We search for the isotropic strain that brings the shortest interatomic distance of Li (bcc) to 3.053 Å, with a tolerance of 0.006 Å. Each run uses PBE in the unnamed code. The calculations can be set up for the following settings and no others: -3, -2.5, -2, -1.5, -1, -0.5, 0, +0.5, +1, +1.5, +2, +2.5 and +3 %.

The first run, at -2.5 %, gives 2.901 Å.
It is known that stretching the lattice lengthens the bonds. The value so far is too low, so the next run uses -1.5 %, with a result of 2.930 Å.
Still on the same side of the target, we go on to -1 %. This gives 2.945 Å.
The linear estimate from the last two runs is about +2.60 %. We use the closest setting, +2.5 %, and get 3.049 Å.
The deviation from the target of 3.053 Å is within the tolerance, so no further runs are needed.